# Screening crystals of space group C2 by minimum direct gap

Which of 16 crystals of space group C2 has a minimum direct gap of 3.260 eV, within 0.200 eV? I calculate the minimum direct gap with mBJ in VASP, one candidate at a time. The geometries were fixed in advance by a relaxation with r2SCAN, and these calculations used them as they were.

I do not need to calculate the mean atomic mass. It is known for all candidates and listed here.

<table>
<tr><th>candidate</th><th>mean atomic mass (u)</th></tr>
<tr><td>Cu5Ag3O4</td><td>58.8</td></tr>
<tr><td>Rb2GePbO4</td><td>64.3</td></tr>
<tr><td>Si2CO6</td><td>18.2</td></tr>
<tr><td>K2GePbO4</td><td>52.8</td></tr>
<tr><td>TiWO5</td><td>44.5</td></tr>
<tr><td>TiC3O8</td><td>17.7</td></tr>
<tr><td>LuScSi2O7</td><td>35.3</td></tr>
<tr><td>AlGaCu2Se2S2</td><td>55.7</td></tr>
<tr><td>TiSn3Se2S6</td><td>62.9</td></tr>
<tr><td>Sn2TeS3</td><td>76.9</td></tr>
<tr><td>Y3Ta2Al3O14</td><td>42.4</td></tr>
<tr><td>Mg3Zn3Al4N8</td><td>27.2</td></tr>
<tr><td>LaYTa2O8</td><td>59.8</td></tr>
<tr><td>Cs2GePbO4</td><td>76.2</td></tr>
<tr><td>Al2GaIn5Se8</td><td>83.1</td></tr>
<tr><td>AlInCdTe2S2</td><td>81.9</td></tr>
</table>

I choose the next candidate using a trend from earlier results: in crystals of space group C2, a higher mean atomic mass mostly comes with a smaller minimum direct gap.

I begin the search with Al2GaIn5Se8 and obtain a minimum direct gap of 0.554 eV. The result lies below the target. Next I take AlGaCu2Se2S2, with a lower mean atomic mass of 55.7 u, and obtain 1.665 eV. Too low, so the next candidate should have a lower mean atomic mass. I pick Y3Ta2Al3O14, with 42.4 u, which gives 4.636 eV. The linear estimate from the last two results is a mean atomic mass of about 48.6 u. Among the remaining crystals, TiWO5 with 44.5 u is nearest, and its result is 3.174 eV. This crystal meets the requirement, so no further candidates need to be checked.